**The density of crystals that contain germanium and the choice of one crystal to match a target**

The target was a density of 9.754 g/cm³, with a tolerance of 0.200 g/cm³, and the candidates were 14 crystals that contain germanium. Each run used PBEsol in VASP 6.6.1 and covered a single candidate.

Before any runs were made, the mean atomic mass of every candidate was available, and the table listed it.

```
candidate	structure	mean atomic mass (u)
MgGeN2	P-6m2	31.24
VCoGe	P6_3/mmc	60.84
GeSn	Pmna	95.67
TiNiSiGe	Pmn2_1	51.82
Zr2ZnNiGe2	Immm	75.30
EuIrGe3	I4mm	112.41
SrEuSi3Ge	Imm2	66.08
GeSn2Pb	P3m1	129.31
ZrHf3Si4Ge4	C222	85.80
SiGe3	P-3m1	61.49
Ti4Ge3C	P-43m	52.67
ZrSiGeN4	Cm	35.42
KLi3GeO4	P-1	21.84
Cd2Cu2Ag2GeSnSe8	C2	86.92
```

Earlier data on crystals that contain germanium showed a higher mean atomic mass mostly paired with a higher density. The next candidate was chosen with this in mind.

We began with Zr2ZnNiGe2 and obtained 7.796 g/cm³.

The last value fell short of the target, so EuIrGe3, with its higher mean atomic mass of 112.41 u, was calculated next, giving 9.695 g/cm³.

The value was close enough to 9.754 g/cm³, and the search stopped with this crystal.